Locating the biaxial strain in the (0001) plane that sets the Drude plasma energy of Ti2Ga (P6_3/mmc)

The question was at which biaxial strain in the (0001) plane the Drude plasma energy of Ti2Ga (P6_3/mmc) comes to 3.581 eV, within 0.007 eV. We answered it with PBEsol calculations in VASP 6.6.1. Runs can be performed at -4.5, -3, -1.5 and 0 %, and at no other setting.

The first run, at 0 %, gave 3.635 eV. Starting at the limit of the range, the first run gave too high a value. The remaining settings all lie on one side of it. Of these, −1.5 % comes next. Its run gives 3.616 eV. From the last two runs, a linear estimate puts the target at about −4.3 %. The run at the nearest setting, −4.5 %, yielded 3.504 eV. The last two runs define a straight line that meets the target at roughly −2.4 %. The nearest setting we could use was −3 %, and it gave 3.578 eV. This meets the tolerance. In total, the search required four runs.